## Finding the strain along [0001] under uniaxial stress that gives MgZnO2 (P3m1) a chosen band gap

At what strain along [0001] under uniaxial stress does the band gap of MgZnO2 (P3m1) reach 3.61 eV, to within 0.01 eV? We answer this with calculations using HSE06@PBE in GPAW 26.7.0. The geometries come from an earlier relaxation with PBEsol. The runs are restricted to -3, -1.5, 0, +1.5 and +3 %, and no other settings can be used.

A first run at 0 % yields 3.58 eV. That value is too low, but a single run does not show in which direction to move. A second run at -1.5 % gives 3.62 eV. This is within the tolerance, so the search stops here.